# A target minimum direct gap among crystals of space group P4/mmm that contain iodine

One of 10 crystals of space group P4/mmm that contain iodine is to be found whose minimum direct gap is 0.496 eV, to within 0.100 eV. PBEsol calculations in GPAW treat one candidate at a time.

Table: formation energy for each candidate, from earlier calculations.

| candidate | formation energy (eV/atom) |
|---|---|
| Rb2CdPbI6 | -1.0831 |
| InTlI2 | -0.6262 |
| SrAg4Se2I2 | -0.5443 |
| CsNaICl | -1.5773 |
| KBaI2Br | -1.7917 |
| LiTlI2 | -0.9125 |
| NaLiICl | -1.5755 |
| CsGeI2Br | -1.1064 |
| CsKICl | -1.7604 |
| CsCuICl | -0.5216 |

For crystals of space group P4/mmm that contain iodine, a higher formation energy has mostly gone with a smaller minimum direct gap in earlier results, and the choice follows this.

First candidate: CsNaICl, with 3.398 eV. Since the value is too high, the next candidate has a higher formation energy: InTlI2, with -0.6262 eV/atom. Result: 1.229 eV. To lower the result, the next crystal has a higher formation energy: CsCuICl, -0.5216 eV/atom, giving 0.370 eV. Drawing a straight line through the last two results gives a formation energy of about -0.5369 eV/atom. The closest remaining crystal is SrAg4Se2I2, at -0.5443 eV/atom, with 0.927 eV. All four runs are done, and none gives the wanted crystal. By the search rule and the results, its formation energy should be between -0.5443 eV/atom and -0.5216 eV/atom, but no untried candidate falls there. The closest result was 0.370 eV, for CsCuICl.